Calculations with PET-OMAD-S in UPET were used to determine at which biaxial strain in the (001) plane the density of Cu3PS4 (Pm) comes to 4.273 g/cm³, within 0.006 g/cm³. Runs are available at -1.6, -0.8, 0, +0.8 and +1.6 % and at no other settings, which means the setting in question can only be one of these.

A first calculation at +0.8 % yields 4.231 g/cm³. It is known that stretching a crystal usually lowers its density. With the current value too low, this pointed the search toward -0.8 %, and the run there gave 4.292 g/cm³. A linear estimate from the last two results places the target near -0.30 %. The closest setting available is 0 %, where the value is 4.261 g/cm³. The search ended without a setting inside the tolerance. Between the neighbouring settings -0.8 % and 0 %, the results bracket 4.273 g/cm³, yet both miss it by too much. The closest is 0 % with 4.261 g/cm³, while linear interpolation places the target near -0.31 %.